# Progress on finding the share of Sn replaced by Pb that gives CoSn2 (I4/mcm) the wanted formation energy

Our aim was to locate the share of Sn replaced by Pb at which CoSn2 (I4/mcm) has a formation energy of 0.38 eV/atom, allowing a deviation of 0.02 eV/atom, and we did this through a series of HSE06 calculations in the unnamed code. Our runs are restricted to 0, 25, 50, 75 and 100 %, which means any answer must come from among these points.

At 75 %, the first calculation returned 0.45 eV/atom.

That was higher than wanted, but one run could not show which way to go, so we probed at 100 % as well and found 0.52 eV/atom.

From a linear estimate based on the last two runs we expected the target at about 50 %, so we ran at 50 %, the closest setting available, and obtained 0.37 eV/atom.

That is close enough to the target of 0.38 eV/atom, and no further runs were needed.